**Search for the pressure that gives Si3N4 (I-43d) the wanted change in volume per atom**

The aim is to find the pressure at which Si3N4 (I-43d) has a change in volume per atom of −4.84 % (within 0.20 %), using PBEsol calculations carried out with VASP. Only the settings 4, 8, 12 and 16 GPa were accessible in the calculations.

The first run, at 12 GPa, gives −4.19 %. Because the value is too high and one point alone gives no direction, the next run is placed at 8 GPa. It yields −2.88 %. Reversing direction after the last step, the calculation at 16 GPa gives −5.43 %. No available setting meets the target. Between the neighbouring settings 12 GPa and 16 GPa the results bracket −4.84 %, but both lie outside the tolerance. Linear interpolation gives about 14.1 GPa for the target, and the closest result is that of 16 GPa, at −5.43 %.